Which of these 12 copper vacancies has a defect formation energy of 1.56 eV, within 0.04 eV? To find out, we calculate the defect formation energy candidate by candidate, with PBEsol in GPAW. The following table gives the maximum shift of a host atom for each candidate, as obtained in earlier calculations.

```json
[
  {"candidate": "AlCuAg", "crystal structure": "P3m1", "defect": "Cu vacancy, cell of 26 atoms", "max. shift of a host atom (Å)": 0.12},
  {"candidate": "GaCuS2", "crystal structure": "I-42d", "defect": "Cu vacancy, cell of 31 atoms", "max. shift of a host atom (Å)": 0.09},
  {"candidate": "GaCuSe2", "crystal structure": "I-42d", "defect": "Cu vacancy, cell of 31 atoms", "max. shift of a host atom (Å)": 0.14},
  {"candidate": "NaCuO", "crystal structure": "I4/mmm", "defect": "Cu vacancy, cell of 35 atoms", "max. shift of a host atom (Å)": 0.16},
  {"candidate": "Cu7Ir", "crystal structure": "P4/mmm", "defect": "Cu vacancy (site 3 of 4), cell of 31 atoms", "max. shift of a host atom (Å)": 0.03},
  {"candidate": "Cu4IBr3", "crystal structure": "P-43m", "defect": "Cu vacancy, cell of 31 atoms", "max. shift of a host atom (Å)": 0.19},
  {"candidate": "AlInCu2O4", "crystal structure": "P-3m1", "defect": "Cu vacancy, cell of 31 atoms", "max. shift of a host atom (Å)": 0.09},
  {"candidate": "Al4CoCu", "crystal structure": "P4/mmm", "defect": "Cu vacancy, cell of 23 atoms", "max. shift of a host atom (Å)": 0.09},
  {"candidate": "Zn2InCuSe4", "crystal structure": "I-42m", "defect": "Cu vacancy, cell of 31 atoms", "max. shift of a host atom (Å)": 0.12},
  {"candidate": "Al8Cu3Ru", "crystal structure": "C222", "defect": "Cu vacancy (site 3 of 3), cell of 35 atoms", "max. shift of a host atom (Å)": 0.06},
  {"candidate": "CuPtSn2", "crystal structure": "P-6m2", "defect": "Cu vacancy, cell of 31 atoms", "max. shift of a host atom (Å)": 0.10},
  {"candidate": "Cu2ZnSnS4", "crystal structure": "I-42m", "defect": "Cu vacancy, cell of 31 atoms", "max. shift of a host atom (Å)": 0.07}
]
```

To choose among the candidates, we use a trend seen in earlier results for copper vacancies: those with a larger maximum shift of a host atom mostly show a lower defect formation energy.

We start the search with the Cu vacancy in Al8Cu3Ru and obtain 1.31 eV.

This is too low, so we turn to a crystal with a smaller maximum shift of a host atom: the Cu vacancy in Cu7Ir, whose maximum shift of a host atom is 0.03 Å. It gives 1.55 eV.

Since this falls within the tolerance, this crystal is the answer, found after two runs.